There are 8 crystals that contain oxygen to choose from, and the one wanted has a minimum direct gap of 4.20 eV, to within 0.08 eV. Its minimum direct gap is found by calculations with optB88-vdW in CP2K 2026.2, done for one candidate after another. For the relaxation of the crystal structures, LDA was used, a different method from the one behind these values.

The following table gives the mean atomic mass of all candidates, which is known beforehand.

```
candidate          mean atomic mass (u)
K2Li8TaNbO10 (P1)                    26
InGaZnO4 (R3m)                       45
BaSrHfTiO6 (Pmm2)                    55
NaTi2BiO6 (P4mm)                     42
BaCaHfTiO6 (I-4)                     50
SbPO5 (C2/c)                         33
ZrTi2Pb3O9 (Pmm2)                    64
MgSiO3 (R-3)                         20
```

Earlier results for crystals that contain oxygen show that those with a higher mean atomic mass mostly have a lower value of the minimum direct gap. This was used to guide the choice of candidates.

NaTi2BiO6 is calculated first, with a result of 2.44 eV.

The value is too low. The next choice is therefore K2Li8TaNbO10, which has a lower mean atomic mass of 26 u, and its result is 4.23 eV.

With this value inside the tolerance, this crystal is the one that was looked for.